# Selecting from crystals that contain niobium by their degrees of spin polarisation near the Fermi level

Among 8 crystals that contain niobium, the task is to identify a crystal whose degree of spin polarisation near the Fermi level equals 50.93 % within 3.00 %. Each candidate in turn is calculated with AM05 in SIESTA 5.4.2. The crystal structures were not relaxed with the method used for the properties but, in a preceding step, with PBEsol. The known values of the mean atomic mass for the candidates are collected in the following table.

| candidate | structure | mean atomic mass (u) |
|---|---|---|
| ZrNbVN3 | Imm2 | 46.18 |
| NbMnO4 | I-4m2 | 35.31 |
| NbMnSn2 | P2_1 | 96.32 |
| NbCo4W | F-43m | 85.41 |
| TiNbO4 | I-4m2 | 34.13 |
| NbCrO4 | I-4m2 | 34.82 |
| NbMnSi2 | P2_1 | 51.00 |
| Nb2CoCu | P4/mmm | 77.07 |

For crystals that contain niobium, it is known from earlier results that the mean atomic mass and the degree of spin polarisation near the Fermi level mostly move in opposite directions: those with a higher mean atomic mass tend to have a lower degree of spin polarisation near the Fermi level. This served as a guide in choosing.

The search begins with ZrNbVN3, for which the calculation gives 17.90 %. With the result too low, TiNbO4 is chosen next for its lower mean atomic mass of 34.13 u. It gives 51.82 %. This value meets the target within the tolerance, so this crystal is the one being looked for.